The question is at which pressure the band gap of CO2 (Cmce) reaches 8.41 eV, within 0.01 eV. I answered it with HSE06+D3 calculations in VASP. Keep in mind that runs are only possible at 0, 0.5, 1 and 2 GPa, so the answer has to be one of those settings.

I started at 2 GPa and got 8.49 eV. Since the first run used an extreme setting and its value was too high, the search can only move one way from there. The next run, with 0.5 GPa, gave 8.37 eV. Going by a straight line through the previous two points, the target should be near 1.00 GPa. At 1 GPa, the nearest setting on offer, the result is 8.41 eV. Good enough, as it's inside the tolerance, and the search ends there.